### Which of the crystals that contain niobium has the wanted density

We look for a crystal among 8 crystals that contain niobium whose density is 6.536 g/cm³, to within 0.100 g/cm³. Candidates are calculated one by one with r2SCAN+rVV10 in VASP 6.6.1. The following table lists the known mean atomic mass of each candidate.

| candidate | structure | mean atomic mass (u) |
|---|---|---|
| NbWSe3S | P3m1 | 91 |
| Nb3AlRhMo3 | Pmm2 | 87 |
| LaNbO4 | P-4m2 | 49 |
| Ti3NbSi2Ge2 | Pmmm | 55 |
| TaNbP2 | Pmm2 | 84 |
| NbO2 | rutile | 42 |
| NbVMo2 | P4/mmm | 84 |
| TiNb | P-3m1 | 70 |

In earlier results for crystals that contain niobium, the density was mostly higher when the mean atomic mass was higher. The next candidate is chosen with this in mind.

The search begins with NbO2, and the result is 5.906 g/cm³. Too low. Moving to a higher mean atomic mass, the search takes Ti3NbSi2Ge2, at 55 u, which returns 5.844 g/cm³. The rule of thumb fails for Ti3NbSi2Ge2, whose result lies further from the target. So the mean atomic mass is not the only thing that counts. We continue the search. Since the value falls short of the target, TiNb was taken next because of its higher mean atomic mass of 70 u. The result is 6.584 g/cm³. This is the crystal we were looking for, and the search ends here.